# Adjusting biaxial strain in the (010) plane to reach a target mean nearest-neighbour distance in Ta3NbS8 (Pmm2)

At which biaxial strain in the (010) plane does Ta3NbS8 (Pmm2) have a mean nearest-neighbour distance of 2.4665 Å, to within 0.0007 Å? Calculations with PBE+D3(BJ) in GPAW are used to answer this. We can run the calculations at -1, -0.5, 0, +0.5 and +1 %, and at no other settings.

A first run at 0 % comes out at 2.4632 Å. So far the result is too low. It is known that stretching a crystal usually moves its atoms apart. Following this, the search moves to +0.5 % and obtains 2.4665 Å. Being within the tolerance, this result concludes the search.